**A crystal with the wanted density among crystals of three elements**

We search 10 crystals of three elements for one with a density of 7.79 g/cm³, give or take 0.10 g/cm³, running PET-OMat-S in UPET for one candidate at a time.

The mean atomic mass is already known for every candidate:

| candidate | structure | mean atomic mass (u) |
|---|---|---|
| Zn2CdO3 | P6_3mc | 48.53 |
| BaCo2P2 | I4/mmm | 63.43 |
| Pt3SiGe | Cmcm | 137.19 |
| ZnGeN2 | P2_1/c | 41.51 |
| HfZn2Al | P4/mmm | 84.06 |
| In4NiAu | P4/mmm | 119.16 |
| Zr2ZnPd | P4/mmm | 88.56 |
| Ti2AlRu3 | P-3m1 | 70.99 |
| In4C3N | Pm-3m | 63.66 |
| LiCuO | I4/mmm | 28.83 |

For crystals of three elements, earlier results link a higher mean atomic mass to a higher density in most cases. That guides which candidate comes next. Starting candidate Ti2AlRu3. Result: 8.28 g/cm³. Since the value is too high, we try In4C3N, which has a lower mean atomic mass (63.66 u). Result: 7.71 g/cm³. This is the crystal we want, and the search ends.